## Tuning the volume per atom of SrAl4 (I4/mmm) by biaxial strain in the (110) plane

The question is which biaxial strain in the (110) plane brings the volume per atom of SrAl4 (I4/mmm) to 21.4 Å³, within 0.1 Å³. Each run uses PBEsol in VASP. Only the settings -1.5, 0, +1.5 and +3 % are available for runs.

Starting at 0 % gives 21.8 Å³.

The value so far is too high. Since stretching a crystal usually gives it more volume, the next run uses -1.5 %, which gives 21.4 Å³. The result lies within tolerance, and the search is complete after two runs.